Calculations with LDA in GPAW 26.7.0 are used to identify, among 11 crystals of three elements, a crystal with a minimum direct gap of 2.735 eV, within 0.090 eV. Candidates are taken one at a time. Before these calculations, the structures had been relaxed with r2SCAN+D3(BJ). The table below lists each candidate together with its mean atomic mass, which is already known.

```
candidate  structure  mean atomic mass (u)
BiTeBr          Pnma                   139
AlB3N4          Imm2                    14
AlPS4           I222                    31
ZrSeS         P2_1/m                    67
ScInSe3         P3m1                    79
In3Se2S           Cm                    89
CdGeBr6           R3                    83
Hf3Se2S4         P-1                    91
Bi2Te2S           Cm                   141
FeC5O5          C2/c                    18
B2AsN           Cmm2                    28
```

The choice was guided by a trend found in earlier results for crystals of three elements: where the mean atomic mass is higher, the minimum direct gap is mostly smaller. B2AsN is calculated first and gives 0.539 eV. The result lies below the target, so AlB3N4, whose mean atomic mass is lower at 14 u, is calculated next. It yields 2.723 eV. As the result lies within the tolerance, the search ended with this crystal.